Matching a wanted band gap within crystals that contain gallium

The task is to find, among 11 crystals that contain gallium, one with a band gap of 2.55 eV (within 0.20 eV). Candidates are calculated one by one using LAK in VASP. The crystal structures were relaxed beforehand with r2SCAN.

For guidance, here is the known mean atomic mass of each candidate.

```
candidate      structure  mean atomic mass (u)
Al3Ga2AsP4           R3m                  41.9
GaCuO2              R-3m                  41.3
Ga2SbAs              R3m                  84.0
LuGa5Co           P4/mmm                  83.2
YAl2Ga3N6          P-4m2                  36.3
Al2GaN3             C222                  27.6
AlGaBN3             P3m1                  24.9
Sc2Al2Ga2InN7       Imm2                  35.4
Nb3Ga              Pm-3n                  87.1
Ga3SbN2               R3                  59.8
ScAlGa3InN6           R3                  40.0
```

For crystals that contain gallium, the mean atomic mass and the band gap have mostly moved in opposite directions in earlier results. So we pick candidates with that in mind.

For AlGaBN3, the first candidate, the calculation gives 3.83 eV.

That is too high, so next is a crystal with a higher mean atomic mass. This is Al3Ga2AsP4, at 41.9 u, and it gives 2.13 eV.

By a linear estimate, the target needs a mean atomic mass of about 37.7 u. Among the remaining crystals, YAl2Ga3N6 is closest at 36.3 u. Its result is 2.38 eV.

This is the one. No further candidates are needed.